We want to find the biaxial strain in the (010) plane at which ScAlN2 (C2/m) attains a band gap of 1.15 eV, to within 0.01 eV. This is done with a series of calculations using r2SCAN in VASP 6.6.1. Before these calculations, the crystal structures had been relaxed with a different method, namely PBEsol. The settings available for the runs are limited to -1.6, -0.8, 0, +0.8 and +1.6 %.

The first run, at 0 %, gives 1.18 eV. So far the value is above the target. To learn which way to go, we make a second run at +0.8 %, and it returns 1.21 eV.

A straight line through the last two runs reaches the target at about -0.80 %. The nearest available setting is -0.8 %, and there the result is 1.15 eV. This lies within the tolerance of the target, so the search ends here.